We have been working through 11 crystals of three elements to find one with a formation energy of −0.58 eV/atom, within 0.10 eV/atom, by calculating the formation energy of each candidate in turn with r2SCAN in the unnamed plane-wave code.

The table below lists the mean nearest-neighbour distance of the candidates, taken from calculations carried out earlier.

```
candidate         mean nearest-neighbour distance (Å)
LuGaO3 (R-3c)                                    2.00
HfTaN (P4/nmm)                                   2.20
Zr2HfS6 (P-3m1)                                  2.69
InAg2Sn (P4/mmm)                                 3.10
Al2AsP (Cm)                                      2.39
Y2Si2O7 (P2_1/m)                                 1.72
ZrTiN2 (R-3m)                                    2.20
FeCoSi4 (Fd-3m)                                  2.31
YGaO3 (R-3)                                      2.01
CaGaN (P4/nmm)                                   2.03
SrLiO2 (P4/mmm)                                  2.12
```

Among crystals of three elements, a larger mean nearest-neighbour distance has generally gone together with a higher formation energy in earlier results, so the search was steered accordingly.

Our starting point was SrLiO2, for which the calculation gave −2.02 eV/atom.

This is too low, so we turned next to a crystal with a larger mean nearest-neighbour distance, namely Zr2HfS6, whose mean nearest-neighbour distance is 2.69 Å. It gave −1.50 eV/atom.

As that fell short of the target, InAg2Sn followed, a crystal with a larger mean nearest-neighbour distance (3.10 Å), and it gave 0.09 eV/atom.

After three runs, the search closes without finding the crystal it was looking for. The rule behind the search, applied to the results so far, calls for a mean nearest-neighbour distance between 2.69 Å and 3.10 Å, but no candidate that remains untried lies within those bounds. Of the crystals computed, InAg2Sn came closest, with 0.09 eV/atom.